The pressure is varied until the minimum direct gap of AlInSbP (Pmm2) comes to 0.210 eV, within 0.005 eV. The runs use LDA in Elk 10.4.9. The crystal structures were relaxed beforehand with r2SCAN. A run can be set up at 0, 0.5, 1 and 2 GPa, but not at any other setting.

The search starts at 0 GPa. The result is 0.160 eV.

The first run used a setting at one end of the range, and its result was too low. Only settings on one side of it remain. The next run uses 1 GPa and gives 0.211 eV. This result is close enough to the target, so no further run is needed.